Finding the biaxial strain in the (010) plane at which Al3In5N8 (C2/m) reaches a chosen band gap

The aim here is a band gap of 1.69 eV for Al3In5N8 (C2/m), accurate to 0.01 eV, and the setting to vary is the biaxial strain in the (010) plane. All runs use r2SCAN in VASP 6.6.1. The calculations are limited to a fixed set of settings, namely -0.5, 0, +0.5 and +1 %, and no values in between are available.

At 0 %, the starting point, the result is 1.67 eV. The result lies below the target, and one run alone does not tell us the direction. At +0.5 % we get 1.61 eV. We moved further from the target with that step. At −0.5 %, on the opposite side, the result is 1.72 eV. Between the neighbouring settings −0.5 % and 0 % the result passes the target of 1.69 eV, yet neither run falls within the tolerance. The best we have is 0 %, which gives 1.67 eV. If we interpolate linearly, the target corresponds to about −0.20 %.